## Dependence of the density of LaYNb2O8 (C2) on the biaxial strain in the (010) plane

For LaYNb2O8 (C2), the biaxial strain in the (010) plane is varied until the calculated density equals 5.328 g/cm³ within 0.010 g/cm³. All runs use MACE-MPA-0 in MACE 0.3.16. Calculations are available only at the settings 0, +1.5, +3 and +4.5 %.

Starting at 0 %, the calculation produces 5.518 g/cm³.

At this stage the value was too high. It is known that stretching a crystal usually lowers its density. The search therefore turned to +3 %, and the result was 5.329 g/cm³.

This is close enough to the target of 5.328 g/cm³, and the search stops.